We ask at which strain along [010] under uniaxial stress the maximum zone-centre phonon frequency without LO shift of AlGa2As3 (Imm2) reaches 358.3 cm⁻¹, within 0.5 cm⁻¹, and answer this with PBEsol calculations in GPAW 26.7.0. No settings other than -1.6, -0.8, 0, +0.8 and +1.6 % were considered in the runs.

A first calculation at -1.6 % gives a value of 361.1 cm⁻¹.

With the extreme setting already giving too high a value, the search can only proceed in one direction. The next run therefore uses -0.8 %, and the value it gives is 358.4 cm⁻¹.

This meets the target of 358.3 cm⁻¹ within the tolerance, which concludes the search after two runs.